At which strain along [0001] under uniaxial stress does the volume per atom of Ba2H3NO6 (P-62m) reach 12.810 Å³, within 0.010 Å³? Calculations with PBEsol in VASP are used to answer this question. Within this study, a crystal can be computed at -1, 0, +1 and +2 % only.

The first run, at +1 %, gives 12.946 Å³. It is well established that stretching a crystal usually gives it more volume. As the current result was too high, the setting -1 % was the sensible next choice, and it returned 12.813 Å³. The value is acceptably close to 12.810 Å³, and no further runs are required.